A screen of point defects in crystals that contain carbon for a given change in volume per atom

Here we have 11 point defects in crystals that contain carbon. We want one whose change in volume per atom is 13.699 %, give or take 0.300 %. The runs use PET-OMat-S in UPET, one candidate at a time.

Below is the distance to the site's neighbours of each candidate, as found in earlier calculations.

```json
[
  {"candidate": "Hf2TiC3", "crystal structure": "P-3m1", "defect": "V-doped, cell of 24 atoms", "mean distance to neighbours (Å)": 2.1902},
  {"candidate": "SiGe2C", "crystal structure": "Pmm2", "defect": "25% P", "mean distance to neighbours (Å)": 2.4613},
  {"candidate": "Ti2AlC", "crystal structure": "P6_3/mmc", "defect": "B-doped, cell of 32 atoms", "mean distance to neighbours (Å)": 2.1561},
  {"candidate": "ZrHfC2", "crystal structure": "P4/mmm", "defect": "6.25% O", "mean distance to neighbours (Å)": 2.3861},
  {"candidate": "TaSiC2", "crystal structure": "P6_3mc", "defect": "P-doped, cell of 32 atoms", "mean distance to neighbours (Å)": 2.2685},
  {"candidate": "Si3C", "crystal structure": "Imm2", "defect": "P-doped, cell of 32 atoms", "mean distance to neighbours (Å)": 1.9493},
  {"candidate": "WMoC2", "crystal structure": "Pmm2", "defect": "12.5% Nb", "mean distance to neighbours (Å)": 2.2459},
  {"candidate": "Nb2CN", "crystal structure": "P-6m2", "defect": "25% Sb", "mean distance to neighbours (Å)": 2.7174},
  {"candidate": "Si3GeC2", "crystal structure": "Cmc2_1", "defect": "Bi-doped, cell of 24 atoms", "mean distance to neighbours (Å)": 2.6749},
  {"candidate": "Si3GeC4", "crystal structure": "P3m1", "defect": "N-doped, cell of 32 atoms", "mean distance to neighbours (Å)": 1.9361},
  {"candidate": "B13C2", "crystal structure": "R-3m", "defect": "1.92% N", "mean distance to neighbours (Å)": 1.7875}
]
```

The distance to the site's neighbours helps us here. In earlier results for point defects in crystals that contain carbon, crystals with a larger distance to the site's neighbours mostly also had a larger change in volume per atom. We start with WMoC2 with 12.5% Nb. The result is 0.737 %. This lies below the target. So we move to a larger distance to the site's neighbours. Nb2CN with 25% Sb has 2.7174 Å and gives 13.692 %. The result is close enough to 13.699 %, and the search stops here.